Which of 14 crystals that contain hafnium has a density of 15.322 g/cm³, within 0.300 g/cm³? We calculate the density one candidate at a time with PBEsol in SIESTA 5.4.2.

The following table gives the known mean atomic mass for each candidate.

| candidate | structure | mean atomic mass (u) |
|---|---|---|
| HfMo | Cmmm | 137.22 |
| Hf2GeO6 | C222 | 58.40 |
| HfTa2MoC4 | R3m | 85.55 |
| HfGaAu2 | Heusler | 160.54 |
| ScZr2HfCu4Si8 | I4mm | 55.30 |
| HfAl2CdO6 | P-3m1 | 44.09 |
| Hf2SiGe | Pmma | 114.42 |
| HfSn3O8 | P-42m | 55.22 |
| HfTiNb2N4 | P2/m | 58.52 |
| ZrHfNi4Si4 | Cmmm | 61.68 |
| ZrHfTa2Si4 | Pmm2 | 92.99 |
| Ba2ZrHfO6 | Fm-3m | 64.04 |
| HfTiZnPd | P4/mmm | 99.54 |
| HfTi2NbSi4 | Pmmm | 59.93 |

The choice follows a trend from earlier results for crystals that contain hafnium: where the mean atomic mass is higher, the density is mostly higher.

1. For HfTiZnPd, the first candidate, we get 10.193 g/cm³.
2. The result is too low, so we move to a crystal with a higher mean atomic mass: HfGaAu2, with 160.54 u. It gives 15.278 g/cm³.

This is the crystal in question, and the search ends after two runs.